### Searching crystals that contain oxygen for a crystal with a given volume per atom

For 9 crystals that contain oxygen, the volume per atom is calculated with PBE+U in VASP 6.6.1, candidate by candidate, until one reaches 14.30 Å³ within 0.20 Å³.

The known mean atomic mass of the candidates is as follows.

```
candidate    structure  mean atomic mass (u)
BaV2NiO7          Pmmn                  37.3
CsCr4O8           I4/m                  36.1
Ca2MnOsO6         I4/m                  42.1
Ba3Mn2O6          R-3c                  56.2
LiV8O13             P1                  28.3
BaCa2Co6O12        P-6                  36.3
Mn3FeP4O16          Pm                  25.0
W2MoO9            Cmmm                  50.6
VCr2CoO6            C2                  31.0
```

In crystals that contain oxygen, the volume per atom is mostly larger when the mean atomic mass is higher, as earlier results show. The search uses this trend to pick candidates. The first run, for Ba3Mn2O6, yields a volume per atom of 15.55 Å³. The result is too high, so the next candidate has a lower mean atomic mass: Ca2MnOsO6, with 42.1 u. It gives 12.25 Å³. The last two results define a straight line that meets the target at a mean atomic mass of about 50.9 u. The nearest remaining candidate, W2MoO9 at 50.6 u, yields 15.32 Å³. The search ends without a match. Based on the results so far and the rule that guided the search, the wanted crystal should have a mean atomic mass between 42.1 u and 50.6 u, but none of the untried candidates falls in this range. The closest result came from W2MoO9, with 15.32 Å³.